The task is to find, among 12 crystals that contain silver, a crystal whose Young's modulus is 189.84 GPa within 5.00 GPa. The calculations use PBEsol in VASP 6.6.1. They are done one candidate at a time. The formation energy of every candidate is known from earlier calculations. Here they are.

```
candidate,formation energy (eV/atom)
LiAg2Ge (Heusler),-0.1824
Al2Ag2SeS3 (C2),-0.7114
Li2AgGe (F-43m),-0.3447
Rb2AgBiCl6 (Fm-3m),-1.3329
Cu3Ag3Sn2 (P-6m2),0.0358
Co3Ag (Pmmm),0.2794
AlAgS2 (I-42d),-0.7617
Al2GaAg3S6 (P31m),-0.6244
Ag3Pd (P-6m2),-0.0198
AgPd3 (Cmmm),-0.0214
LiAg2PS4 (I-42m),-0.4442
InTlAg2S4 (I-4),-0.2882
```

For crystals that contain silver, formation energy and Young's modulus tend to rise together. A higher formation energy mostly means a higher Young's modulus. This trend steers the search.

Starting with LiAg2PS4, we obtain 39.48 GPa.

Too low. The next choice is Co3Ag, whose formation energy is higher, at 0.2794 eV/atom. Its result is 190.35 GPa.

The target was 189.84 GPa. This crystal meets it, so the search stops here.